Finding the thickness of a film with (010) faces that gives HfTiSi2 (P2_1/m) a chosen work function

For HfTiSi2 (P2_1/m), which thickness of a film with (010) faces gives a work function of 4.21 eV, within 0.02 eV? We answer this with calculations in GPAW 26.7.0, using PBEsol. Calculations can be run only at the following settings: 3.7, 5.5, 7.4 and 9.2 Å.

At 9.2 Å, the starting point, the result is 3.79 eV. With the first run already at an end of the range and its value too low, there was just one direction left to go. Moving that way to 7.4 Å gave 3.82 eV.

Moving in the same direction, since the last step did not go far enough, we try 3.7 Å and obtain 4.21 eV. This is within the tolerance of the target, and the search is complete.